# Locating a crystal with a specified c-axis lattice thermal conductivity at 300 K among crystals that contain aluminium

Target: a c-axis lattice thermal conductivity at 300 K of 21.5 W/(m K), within 0.8 W/(m K), among 9 crystals that contain aluminium. Candidates are calculated sequentially with PBEsol in the unnamed code. Each candidate's mean atomic mass has already been determined and is shown in the following table.

| candidate | structure | mean atomic mass (u) |
|---|---|---|
| AlGa3As2P2 | R3m | 55.99 |
| AlGa3InSb5 | R3m | 95.98 |
| AlIn5Sb3As3 | P3m1 | 99.26 |
| Al5GaN6 | P3m1 | 24.06 |
| AlGa4Sb5 | R3m | 91.47 |
| AlIn4As5 | R3m | 86.09 |
| Sc2AlIn2N5 | R-3m | 41.66 |
| Al3AsP2 | P-4m2 | 36.30 |
| Al3Ga2Sb5 | I-4m2 | 82.92 |

Among crystals that contain aluminium, a higher mean atomic mass has mostly gone with a lower c-axis lattice thermal conductivity at 300 K in earlier results. The search uses this to decide which candidate to try.

The calculation for Al5GaN6, the first candidate, yields a c-axis lattice thermal conductivity at 300 K of 59.0 W/(m K).

Too high. The next choice is AlGa4Sb5, whose mean atomic mass of 91.47 u is higher, and it yields 21.8 W/(m K).

The value is close enough to 21.5 W/(m K), so this is the crystal required.